### Finding the pressure that gives BaO (rock salt) a wanted maximum zone-centre phonon frequency without LO shift

We want to find the pressure at which the maximum zone-centre phonon frequency without LO shift of BaO (rock salt) reaches 117.2 cm⁻¹, within 2.0 cm⁻¹. To answer this, we run calculations with LDA in Quantum ESPRESSO 7.5. Only the settings 0, 1.5, 3 and 6 GPa are open to us for calculations.

At 0 GPa, our first run yields 106.8 cm⁻¹. I start at one end of the range, and the result falls short. This leaves settings on one side only. With 1.5 GPa, the value becomes 116.4 cm⁻¹. The result falls within the tolerance, so no further run is needed.